The target is a band gap of 0.81 eV for CdHg3S4 (P-43m), with a tolerance of 0.10 eV. The share of Hg replaced by Zn is varied, and each setting is calculated with PBEsol in SIESTA. Only the values 0, 33.3, 66.7 and 100 % can be sampled in the calculations.

The search begins at 0 %, which gives 0.00 eV. Run one used the outermost setting, and the value came out too low. The remaining settings are all on one side. The search moved to 33.3 %. This run gave 0.52 eV. A straight line through the last two runs reaches the target at about 52 %. The nearest available setting is 66.7 %, which gives 1.07 eV. The search stops here with no result within the tolerance. The neighbouring settings 33.3 % and 66.7 % bracket the target of 0.81 eV. The closer one is 66.7 %, at 1.07 eV. A linear estimate between them puts the target at about 51 %.

Below is the full list of runs, in the order in which they were made.

\begin{tabular}{lr}
\hline
share replaced (\%) & band gap (eV) \\
\hline
0 & 0.00 \\
33.3 & 0.52 \\
66.7 & 1.07 \\
\hline
\end{tabular}